Selecting from films that contain silicon by ionisation energy

The task is to find, among 16 films that contain silicon, a crystal whose ionisation energy is 6.485 eV, with a tolerance of 0.100 eV. Each candidate is calculated in turn using LDA in GPAW. The crystal structures had been relaxed beforehand with another method, PBEsol. The following table shows the band gap of the candidates, as found in earlier calculations.

| candidate | crystal structure | film | band gap (eV) |
|---|---|---|---|
| Si3Ge(11-20) | R3m | 9.7 Å, H-capped | 0.93 |
| SiGeO4(001) | P2_1 | 21.1 Å | 2.84 |
| Mg5Si5Bi2As8(11-20) | – | 10 Å, Bi at the surface | 0.24 |
| TiSiC2(11-20) | P3m1 | 4.9 Å | 0.37 |
| Si3N4(0001) | P6_3/m | 5.8 Å | 2.33 |
| SiC(110) | zinc blende | 7.7 Å, H-capped | 1.98 |
| Sc2Si2O7(110) | C2/m | 15.2 Å | 4.00 |
| Si6SnC(11-20) | R3m | 3.7 Å | 0.18 |
| SnSiO4(100) | Pmn2_1 | 7.4 Å | 0.34 |
| SiGe(110) | zinc blende | 7.8 Å, H-capped | 1.24 |
| ZrSiSeO3(110) | – | 9 Å, Se at the surface | 1.17 |
| Si2GeN4(010) | P2_1/m | 4.5 Å | 0.65 |
| SiO2(110) | C222_1 | 8.7 Å | 5.61 |
| MgSiAs2(110) | I-42d | 10.5 Å | 0.90 |
| ZnSiO3(100) | C2/m | 11.8 Å | 1.40 |
| Si5Ge(010) | Imm2 | 17.4 Å, H-capped | 0.72 |

Earlier results for films that contain silicon show that those with a larger band gap mostly have a higher ionisation energy. This guides the choice of the next candidate. Starting with Si6SnC(11-20), we obtain an ionisation energy of 4.806 eV. As the result lies below the target, the next choice is SiC(110), with a larger band gap of 1.98 eV. It gives 5.282 eV. Since the value falls short of the target, the next candidate should have a larger band gap. This is SiGeO4(001), at 2.84 eV, which yields 8.073 eV. From the last two results, a straight line suggests a band gap of about 2.35 eV. The remaining candidate closest to this is Si3N4(0001) (2.33 eV), giving 6.466 eV. Since this agrees with 6.485 eV, the crystal sought has been found, after four runs.